Our task is to find, among 8 crystals of space group Cmmm, a crystal whose density of states near the Fermi level is 0.77 states/eV per atom, within 0.01 states/eV per atom. Each candidate is calculated in turn with MS2, using VASP. Before these calculations, the structures were relaxed with a different method, r2SCAN.

The following table gives the mean atomic mass of all candidates, known before the search begins.

```
candidate   mean atomic mass (u)
HfW2N                     140.04
Zr3HfN4                    63.52
ZrHf2NbN4                  74.64
VCoO4                      28.98
Al4NiPt2Ru                 82.23
HfMo2N                     96.10
Ta2Se5                    108.11
HfTi2N                     72.06
```

For crystals of space group Cmmm, earlier results suggest that mean atomic mass and density of states near the Fermi level mostly rise together. A candidate with a higher mean atomic mass is therefore likely to have a higher density of states near the Fermi level, and we choose accordingly. The first candidate is VCoO4, and its density of states near the Fermi level comes out as 0.28 states/eV per atom. Too low, then, and so the next candidate should have a higher mean atomic mass. We take HfMo2N (96.10 u) and find 0.77 states/eV per atom. This crystal meets the requirement, which completes the search.